**Density of RbF (rock salt) as a function of pressure**

Calculations with PBEsol in Quantum ESPRESSO 7.5 are used to find the pressure at which the density of RbF (rock salt) comes to 4.266 g/cm³, allowing a deviation of 0.020 g/cm³. The available settings are restricted to 0, 1, 2 and 3 GPa, and no intermediate values can be computed.

At 0 GPa, the starting point, the result is 3.931 g/cm³. At this stage the result is too low. It is known that pressure raises the density, and the search therefore moves to 1 GPa, where the value is 4.066 g/cm³.

The previous step was in the correct direction but insufficient. Continuing to 2 GPa gives 4.179 g/cm³. A straight line through the last two runs reaches the target at about 2.8 GPa. The nearest available setting is 3 GPa, which gives 4.280 g/cm³. It agrees with the target of 4.266 g/cm³ within the tolerance, which concludes the search.

The following table gives all runs in the order in which they were made.

| pressure (GPa) | density (g/cm³) |
|---|---|
| 0 | 3.931 |
| 1 | 4.066 |
| 2 | 4.179 |
| 3 | 4.280 |